A target effective hole mass among sheets that contain bismuth

Which of 13 sheets that contain bismuth reaches an effective hole mass of 0.793 mₑ, within 0.030 mₑ? We answer this with r2SCAN in VASP, calculating one candidate at a time.

Earlier calculations supply these values of the band gap for the candidates:

```
candidate     band gap (eV)
BiSb5Te7Se2             0.8
Sn2BiPCl2               0.7
ScGeBiS4                1.5
ScBiSb2S6               1.4
GaBi2SbTe6              0.5
Sc3BiTe3Se3             1.4
PbBi2Te4                1.3
BaBi2Te4                1.4
ScBiSb2Se6              1.1
Sc5BiTe7Se2             1.0
Pb3BiSb5Te12            1.1
BiI3                    2.9
BiAs3Te3Se3             0.7
```

In earlier results, sheets that contain bismuth whose band gap is larger mostly show an effective hole mass that is larger. The choice of candidates relies on this. The search begins with PbBi2Te4, which gives 0.281 mₑ. Too low, so we choose ScGeBiS4, whose band gap is larger at 1.5 eV. Its result is 0.555 mₑ. To raise the value, the next candidate is BiI3, with a larger band gap of 2.9 eV. It gives 1.712 mₑ. After three runs, the search stops with no crystal found. The results and the search rule place the band gap of the wanted crystal between 1.5 eV and 2.9 eV. No untried candidate lies in this interval. The nearest value comes from ScGeBiS4, with 0.555 mₑ.